### Number of layers and the mean nearest-neighbour distance of SnSe2 (CdI2 type): locating a target value

Find the number of layers for which the mean nearest-neighbour distance of SnSe2 (CdI2 type) equals 2.6974 Å, within 0.0005 Å. The calculations use LDA and run in CP2K 2026.2. A calculation is possible at 1, 2, 3 and 5 layers, but at no other setting.

The first run is at 2 layers. It gives 2.6935 Å. The value falls short of the target. A second point is needed to see the trend. At 5 layers we get 2.6973 Å. This is within the tolerance, so the search ends.